### Reaching a target mean nearest-neighbour distance in Mg2Sn (P-62m) by adjusting the thickness of a film with (10-10) faces

At what thickness of a film with (10-10) faces does the mean nearest-neighbour distance of Mg2Sn (P-62m) come to 2.99 Å, within 0.01 Å? Calculations with PET-MAD-S 1.6 in UPET answer this. The available settings are limited to 4.9, 9.7, 14.6 and 19.4 Å.

The first calculation is done at 9.7 Å. It comes out at 3.04 Å. That is too high, and a single run doesn't tell us which way to go, so a second run is made at 19.4 Å. It gives 3.06 Å. Since the value moved away from the target, we go the other way to 4.9 Å, which gives 2.99 Å. The result is close enough to the target, so we are done after three runs.